Finding a crystal with a chosen band gap among crystals that contain selenium

Calculations with PBEsol in the unnamed code, one candidate at a time, are used to find which of 11 crystals that contain selenium has a band gap of 1.99 eV, within 0.06 eV. For each candidate, the formation energy is available from earlier calculations, as listed here.

| candidate | formation energy (eV/atom) |
|---|---|
| InSe (Pnnm) | -0.4692 |
| Ca2CdSe2F2 (P-4m2) | -2.4003 |
| Al2Ag2SeS3 (C2) | -0.7162 |
| MgZn4SeS4 (R3m) | -0.9020 |
| Ge3SnSe4 (Pm-3m) | -0.2583 |
| Sb2Se3 (P6_1) | -0.1313 |
| Zn2TeSe (Cm) | -0.5191 |
| TaNb3Se8 (P2/m) | -0.6782 |
| Hg4SeS3 (Pmm2) | -0.1992 |
| FeCuSe2 (P-42m) | -0.1070 |
| CaGe3Se2S2 (P4/mmm) | -0.6828 |

Among crystals that contain selenium, a higher formation energy mostly goes with a smaller band gap, according to earlier results. This helps us choose the next candidate.

Our first choice is CaGe3Se2S2, which gives 0.00 eV. This is too low, so we turn to a crystal with a lower formation energy: Ca2CdSe2F2, with -2.4003 eV/atom. It gives 1.96 eV. The answer is Ca2CdSe2F2, at 1.96 eV, found after two runs.